The volume per atom of Ni2PdPtGe4 (Pm) as a function of biaxial strain in the (001) plane

For Ni2PdPtGe4 (Pm), the biaxial strain in the (001) plane is sought at which the volume per atom comes to 15.45 Å³, with a tolerance of 0.02 Å³. Each run uses PET-OMat-S as implemented in UPET. The available runs are restricted to the settings -2, -1, 0, +1 and +2 %.

Starting at 0 %, the calculation returns 15.34 Å³. The last value was too low. Because stretching a crystal usually gives it more volume, the search continued at +2 %, where the value is 15.55 Å³. From the last two runs, a linear estimate puts the target at approximately +1.0 %. The next run is therefore at +1 %, the nearest setting available, and gives 15.45 Å³. The value is within the tolerance of the target, so the search stops here, after three runs in total.

A record of all runs, in the sequence performed, is given in the table below.

| strain (%) | volume per atom (Å³) |
|---|---|
| 0 | 15.34 |
| 2 | 15.55 |
| 1 | 15.45 |